To find the strain along [110] under uniaxial stress that gives Ba2YTaO6 (Fm-3m) a transverse strain of 0.55 % within 0.06 %, I ran PBE calculations in VASP. The setup allows runs at -2, -1, +1 and +2 % and at no other settings.

I started at -1 %, which gives 0.28 %. The value so far is too low. Since a crystal that is stretched in one direction usually shrinks across it, the next run was -2 %, which gave 0.57 %. That is within the tolerance of the target, so the search ends here.